Which of 9 bismuth-doped crystals that contain sulfur has a substitution energy of 1.4 eV, within 0.1 eV? The substitution energy is calculated with rVV10 in the unnamed plane-wave code, one candidate at a time.

Each candidate's change in volume per atom is known from earlier work of this kind and is shown in the following table.

| candidate | crystal structure | defect | change in volume (%) |
|---|---|---|---|
| NbWS4 | P-6m2 | Bi-doped, cell of 24 atoms | 4.294 |
| SiS2 | P2_1/c | Bi-doped, cell of 36 atoms | 3.818 |
| Ge4SnTe4S | R3m | Bi-doped, cell of 30 atoms | 0.504 |
| Nb2Sn2SeS7 | P3m1 | Bi-doped, cell of 36 atoms | 2.954 |
| Ta2W2TeS7 | P3m1 | Bi-doped, cell of 36 atoms | 0.956 |
| GaS | P6_3/mmc | Bi-doped, cell of 32 atoms | 3.867 |
| Ga3Se2S | P3m1 | Bi-doped, cell of 36 atoms | 2.525 |
| HfS3 | P2_1/m | Bi-doped, cell of 32 atoms | 2.609 |
| MoS2 | R3m | Bi-doped, cell of 36 atoms | 3.836 |

Earlier results for bismuth-doped crystals that contain sulfur show that those with a larger change in volume per atom mostly also have a higher substitution energy, and this guides the choice among the candidates. The first calculation, for Bi-doped NbWS4, yields 5.0 eV. Since the value is too high, the next candidate should have a smaller change in volume per atom. Bi-doped Ge4SnTe4S, with 0.504 %, gives 1.0 eV. The target should lie near a change in volume per atom of 0.883 %, by a straight line through the last two results. Bi-doped Ta2W2TeS7 has 0.956 %, the nearest value left. The calculation gives 2.3 eV. After three runs, the search closes without a match. Taken together with the rule that guided it, the results point to a crystal whose change in volume per atom lies between 0.504 % and 0.956 %, yet none of the remaining candidates falls in that range. The nearest result was that of Bi-doped Ge4SnTe4S, at 1.0 eV.